### SiGe2Pb (P3m1): setting the strain normal to the plane by biaxial strain in the (0001) plane

For SiGe2Pb (P3m1), the biaxial strain in the (0001) plane is varied until the strain normal to the plane reaches 0.77 %, within 0.08 %. Each value comes from PET-MAD-S 1.6 in UPET 0.3.1. Settings available for runs: -1.5, -0.75, +0.75 and +1.5 %. Intermediate values are not covered.

A first run at -0.75 % yields 0.40 %.

The value so far is too low. Since a crystal that is stretched in a plane usually gets thinner across it, the next setting is -1.5 %, which gives 0.81 %. This meets the target of 0.77 % within tolerance, and the search ends after two runs in total.